## Picking one of the crystals that contain osmium by its volume per atom

Take 11 crystals that contain osmium. We look for a volume per atom of 12.1 Å³, with a tolerance of 0.5 Å³. We calculate one crystal after another with PBE in Quantum ESPRESSO. For each candidate, the mean atomic mass is already known. Here it is:

| candidate | mean atomic mass (u) |
|---|---|
| Li2FeOsN6 (R-3) | 34.40 |
| Ba2ZnOsO6 (Fm-3m) | 62.63 |
| CaOsSO2 (P4/mmm) | 58.87 |
| Na2LiOs2O6 (R-3) | 48.12 |
| Cs2LiOs2O6 (R-3) | 68.11 |
| OsP2 (Pnnm) | 84.06 |
| OsMo3 (Pm-3n) | 119.52 |
| OsSb2 (Pnnm) | 144.58 |
| Rb2LiOs2O6 (R-3) | 59.48 |
| MgOsO3 (R-3c) | 52.51 |
| CaOsO3 (I4/mcm) | 55.66 |

Among crystals that contain osmium, earlier results link the two properties. A higher mean atomic mass mostly comes with a larger volume per atom. That guides the next choice.

Take Na2LiOs2O6 first. It gives 11.2 Å³.

Too low. We move to MgOsO3, whose mean atomic mass is higher at 52.51 u. That gives 10.7 Å³.

With MgOsO3, we got further from the target. The rule of thumb did not hold here. The mean atomic mass clearly is not the whole story. We fell short. So we pick Rb2LiOs2O6, which has a higher mean atomic mass of 59.48 u. The result is 15.1 Å³.

The last two results define a straight line. That line reaches the target near a mean atomic mass of 54.73 u. So we take CaOsO3, at 55.66 u, and get 12.0 Å³.

That is close enough to the target. This crystal is the one, and it took four runs to find.